Selection among crystals that contain oxygen by density

Problem: from 8 crystals that contain oxygen, find a crystal with a density of 8.31 g/cm³ (tolerance 0.10 g/cm³). The density is computed with LDA+U in VASP for one candidate at a time. For all candidates the mean atomic mass is known in advance:

\begin{tabular}{lr}
\hline
candidate & mean atomic mass (u) \\
\hline
ZrO2 (I4\_1/amd) & 41.07 \\
BaSn2PbO6 (P4/mmm) & 67.79 \\
PbSO (P4/nmm) & 85.09 \\
BaSrTi2O6 (P4/mmm) & 41.67 \\
BaSrHf2O6 (P4/mmm) & 67.79 \\
TaZnSbO6 (F-43m) & 51.56 \\
BaSrZr2O6 (P4/mmm) & 50.34 \\
MgO (rock salt) & 20.15 \\
\hline
\end{tabular}

The choice is guided by a trend seen in earlier results for crystals that contain oxygen: where the mean atomic mass is higher, the density is mostly higher.

The search begins with PbSO, and the result is 8.50 g/cm³. Since the value exceeds the target, we turn to a crystal with a lower mean atomic mass, BaSn2PbO6 (67.79 u). Its result is 8.35 g/cm³. In total two runs were needed, and the crystal found is BaSn2PbO6, with 8.35 g/cm³.